At which strain along [001] under uniaxial stress does the maximum zone-centre phonon frequency without LO shift of TiO2 (I4_1/amd) come to 617.83 cm⁻¹, within 1.00 cm⁻¹? I used PET-OMAD-S calculations in UPET 0.3.1 to find out. Only the settings -2, -1, 0, +1 and +2 % are open to calculation here.

I started at 0 %, which gives 613.54 cm⁻¹. Since the result is too low and one run cannot show the direction, I ran a second calculation at +2 %. The result is 622.45 cm⁻¹. Taking the last two runs and joining them by a straight line gives about +1.0 % for the target. Running +1 %, the closest available, gives 618.07 cm⁻¹. The result meets the target of 617.83 cm⁻¹ within the tolerance, so the search ends after three runs.